## Screening crystals of space group Pmc2_1 for a target density

Which of 8 crystals of space group Pmc2_1 has a density of 2.348 g/cm³, within 0.300 g/cm³? The candidates are calculated one by one with r2SCAN in GPAW.

Prior to the search, the mean atomic mass of each candidate is known. These values are given below.

| candidate | mean atomic mass (u) |
|---|---|
| Al2PN | 24.7 |
| NaBS2 | 24.5 |
| AlBN2 | 16.5 |
| HfSiC2 | 57.6 |
| PdPtGe2 | 111.7 |
| TaVGe4 | 87.1 |
| TiSiC2 | 25.0 |
| CaF2 | 26.0 |

For crystals of space group Pmc2_1, earlier results indicate that the density is mostly higher where the mean atomic mass is higher. The choice of the next candidate follows this.

The first crystal calculated is TaVGe4, with the result 9.004 g/cm³. Since the value is too high, a candidate with a lower mean atomic mass follows, namely NaBS2 with 24.5 u. The calculation gives 1.887 g/cm³. A straight line through the last two results puts the target at a mean atomic mass of about 28.6 u. Of the remaining candidates, CaF2 comes nearest (26.0 u), and it gives 3.060 g/cm³. With the value too high, Al2PN is chosen next for its lower mean atomic mass of 24.7 u. Its result is 2.778 g/cm³. The search ends here without a match. Taken together with the guiding rule, the results so far place the mean atomic mass of the wanted crystal between 24.5 u and 24.7 u, yet none of the untried candidates falls in this interval. The closest result, obtained after four runs, was that of Al2PN, at 2.778 g/cm³.